**Finding the pressure at which AgCl (rock salt) reaches a chosen effective hole mass**

Problem: at which pressure does the effective hole mass of AgCl (rock salt) reach 0.638 mₑ, within 0.004 mₑ? We answer this with PBE+D3(BJ) calculations in SIESTA. Calculations are available only at the following settings: 0, 2, 4 and 6 GPa.

A first calculation at 0 GPa returns 0.703 mₑ. Our first choice was an extreme setting, and it produced a value that is too high. Only one side of the range is left to search. Running 2 GPa gives 0.666 mₑ. A straight line through the last two runs reaches the target at about 3.5 GPa. The nearest available setting is 4 GPa, which gives 0.637 mₑ. Since this result is within the tolerance of the target, no further run is needed.